Calculations with r2SCAN in the unnamed plane-wave code are used to find, among 12 crystals that contain magnesium, a crystal whose volume per atom equals 11.4 Å³ to within 0.7 Å³. Only one candidate is calculated at a time.

The following table gives the known mean atomic mass of each candidate.

```
candidate	mean atomic mass (u)
Mg2SeS (R3m)	40
MgZn3Te2Se2 (C2)	79
MgGa3Pt (I4mm)	86
MgHf4ZnI2N6 (I4/mmm)	82
MgHgTe2 (P-4m2)	120
MgH2 (rutile)	9
BaMgF4 (Cmc2_1)	40
MgGaInO4 (R3m)	39
Ba4MgZr5O15 (Cmmm)	51
Mg3Zn3SeS5 (P3m1)	42
Mg2TiGeO6 (C2/m)	27
MgCd2S3 (Cmc2_1)	58
```

Among crystals that contain magnesium, earlier results indicate that the volume per atom is mostly larger where the mean atomic mass is higher. This trend was used in selecting candidates.

Starting with MgHf4ZnI2N6, a value of 15.0 Å³ is obtained. A crystal with a lower mean atomic mass is required because the result lies above the target. MgCd2S3, with a mean atomic mass of 58 u, is calculated next and gives 24.5 Å³. Against the expected tendency, MgCd2S3 gives a value further from the target, so the mean atomic mass cannot be the sole criterion. Further calculations are performed. As the value exceeds the target, a candidate with a lower mean atomic mass is chosen, namely MgH2 (9 u), which yields 10.0 Å³. The straight line through the latest two results reaches the target near a mean atomic mass of 14 u. Mg2TiGeO6, whose mean atomic mass of 27 u is the closest of the remaining candidates, is calculated next and gives 9.4 Å³. The result for Mg2TiGeO6 departs from the target despite the rule of thumb. Since the mean atomic mass is evidently not all that matters, the search is continued with the remaining candidates. Since the value is too low, the search moves to a higher mean atomic mass. For MgGaInO4, with 39 u, 11.6 Å³ is obtained. This crystal is thus the one sought, and no further candidates were calculated. In total, five runs were made.